Which of the crystals that contain nickel has the wanted formation energy

Task: among 12 crystals that contain nickel, identify one whose formation energy is -1.0043 eV/atom to within 0.0400 eV/atom. The formation energy is obtained with PBEsol calculations in GPAW, one crystal at a time. From earlier calculations, the mean nearest-neighbour distances of the candidates are as follows.

| candidate | structure | mean nearest-neighbour distance (Å) |
|---|---|---|
| Ni2AuPd | I-4m2 | 2.63 |
| NiPbBi2O6 | R3 | 2.11 |
| TaNiSiGe | Pm | 2.43 |
| In2NiCu2Au | P3m1 | 2.62 |
| Ga4NiCu4Ir | P4mm | 2.54 |
| GaNi2Ru | Heusler | 2.50 |
| Nb2CoNiSi2 | R-3m | 2.39 |
| Al5Ni2Cu | Pm | 2.48 |
| Cs2NiF6 | Fm-3m | 2.10 |
| NbNi3 | Pmmn | 2.50 |
| CdNi2Ru | Heusler | 2.58 |
| CoNiCu2 | Imm2 | 2.46 |

Earlier results suggest that, for crystals that contain nickel, a larger mean nearest-neighbour distance usually comes with a higher formation energy, so we choose accordingly.

1. The first candidate is Cs2NiF6. Its formation energy comes out at -2.2380 eV/atom.
2. Since the value falls short of the target, we choose a larger mean nearest-neighbour distance: TaNiSiGe (2.43 Å), which gives -0.3209 eV/atom.
3. The result is too high, so a crystal with a smaller mean nearest-neighbour distance comes next: Nb2CoNiSi2, with a mean nearest-neighbour distance of 2.39 Å. It gives -0.1917 eV/atom.
4. For Nb2CoNiSi2 the value moved the wrong way, so the mean nearest-neighbour distance is clearly not the only factor. The search carries on. Since the value exceeds the target, we choose a smaller mean nearest-neighbour distance: NiPbBi2O6 (2.11 Å), which gives -0.9990 eV/atom.

That is close enough to the target, so this crystal is the answer.